Finding the biaxial strain in its plane that gives HfPtSe2S2 (single layer) a target minimum direct gap

The task is to find the biaxial strain in its plane that puts the minimum direct gap of HfPtSe2S2 (single layer) at 0.988 eV, with a tolerance of 0.005 eV. We calculate with PBEsol, using GPAW 26.7.0. The available settings are 0, +0.8, +1.6 and +3.2 %. There are no runs at any other setting.

Starting point: 0 %, which gives 0.925 eV. We started at one end of the settings and landed too low. So the search continues on the only side left, with +1.6 %, giving 0.988 eV. That meets the target of 0.988 eV within the tolerance, which ends the search.